### Matching a wanted maximum zone-centre phonon frequency without LO shift with one of the crystals of three elements

Here the search runs over crystals, not settings: 12 crystals of three elements, each calculated in turn with PBEsol+D3(BJ) in GPAW, until one has a maximum zone-centre phonon frequency without LO shift of 265.0 cm⁻¹ within 20.0 cm⁻¹.

From earlier calculations we already know the volume per atom for each candidate:

```
candidate  structure  volume per atom (Å³)
NaICl2          R-3m                  27.1
GaCuO2      P6_3/mmc                  11.0
Al2GaP3         P3m1                  20.1
Zn4TeSe3       P-43m                  22.9
ZnCdSe2         P3m1                  24.3
GaAl3N4        P-43m                  10.7
Al2GaAs3       I-4m2                  22.4
MgZnSe2        P-6m2                  22.3
MgHgS2         P-4m2                  23.3
ZnHgS2         P-4m2                  21.6
GaIn3N4        P-43m                  14.2
Hg4TeSe3       P-43m                  29.4
```

Earlier results for crystals of three elements show that those with a larger volume per atom mostly have a lower maximum zone-centre phonon frequency without LO shift. We use this to guide the choice. Candidate one is Hg4TeSe3, and its maximum zone-centre phonon frequency without LO shift is 174.1 cm⁻¹. This lies below the target. A crystal with a smaller volume per atom comes next, namely NaICl2 (27.1 Å³), and the result is 265.1 cm⁻¹. This crystal meets the target within the tolerance, and the search ends after two runs.